**Which of the crystals of four elements has the wanted elastic constant C44**

This section describes a search among 9 crystals of four elements for an elastic constant C44 of 18.4 GPa, allowing 3.0 GPa. Candidates are calculated one at a time with PET-MAD-S 1.6 in UPET 0.3.1. As a starting point, earlier calculations supply the mean nearest-neighbour distance of each candidate, summarised below.

```
candidate   structure  mean nearest-neighbour distance (Å)
TiNbGeC           R3m                               2.2975
VWCN              R3m                               2.0754
Lu2GaInSe6      P-3m1                               2.7260
CaCd2SbP         P3m1                               2.8049
TiZnCu2Se4      I-42m                               2.4174
In2AuSn2Sb        R3m                               2.9118
LuCuHgAs2        P3m1                               2.6085
Ga2SbAsN2        P3m1                               2.1405
Si2Ge3Sn2C        R3m                               2.2964
```

Among crystals of four elements, a larger mean nearest-neighbour distance mostly goes with a lower elastic constant C44, as earlier results show. This tells us which candidates to try first.

1. The first candidate is Si2Ge3Sn2C. Its elastic constant C44 is 35.4 GPa.
2. To bring the value down, the next candidate is TiZnCu2Se4, with a larger mean nearest-neighbour distance, namely 2.4174 Å. Its result is 23.9 GPa.
3. The result lies above the target, and we therefore turn to a crystal with a larger mean nearest-neighbour distance: LuCuHgAs2, whose mean nearest-neighbour distance is 2.6085 Å. It gives 22.5 GPa.
4. Too high. Following the rule of thumb, we move to a larger mean nearest-neighbour distance and calculate Lu2GaInSe6 (2.7260 Å), which gives 16.4 GPa.

This time the target is met. Lu2GaInSe6 gives 16.4 GPa, found after four runs.